For MgZn2CdS4 (Amm2), the biaxial strain in the (010) plane was sought at which the minimum direct gap equalled 1.63 eV to within 0.02 eV. All runs used PBEsol in VASP 6.6.1. Runs were possible only at 0, +1.2, +2.4 and +3.6 %.

The first run, at +3.6 %, gave 1.48 eV.

The initial setting was at one end of the range, and the result was too low. All remaining candidates lay on one side of it. The next run used +2.4 % and gave 1.63 eV. This satisfied the target value, 1.63 eV, within the tolerance. The search was stopped after two runs.